### Screening of crystals of three elements by effective electron mass

A crystal with an effective electron mass of 0.74 mₑ (tolerance 0.02 mₑ) is sought among 13 crystals of three elements. Each candidate is calculated in turn, using PBE in CP2K.

Values of band gap for the candidates are known from earlier calculations and are given in the following table.

| candidate | band gap (eV) |
|---|---|
| LaLuF6 (P2/m) | 6.85 |
| MgSiO3 (C2/c) | 4.54 |
| LaLuO3 (cubic perovskite) | 1.39 |
| YTaO4 (I4_1/amd) | 4.44 |
| KYC4 (C2/m) | 2.15 |
| Al2B3As5 (C2) | 1.02 |
| Mg4PdO6 (R-3c) | 1.92 |
| ScNbO4 (Pmc2_1) | 3.06 |
| TiGeO4 (Pmn2_1) | 1.48 |
| KYF4 (R-3m) | 7.12 |
| ZnCdSe2 (P-4m2) | 0.67 |
| NaAg4I5 (C2/m) | 1.29 |
| NaInF4 (R-3m) | 3.86 |

Earlier results for crystals of three elements show that those with a larger band gap mostly have a larger effective electron mass. This trend, which holds for crystals of three elements, was used to guide the choice. For TiGeO4, taken first, the effective electron mass is found to be 0.53 mₑ. Too low. Next is KYC4, whose band gap is larger (2.15 eV). Result: 0.75 mₑ. Target reached by KYC4 (0.75 mₑ). The search ends after two runs.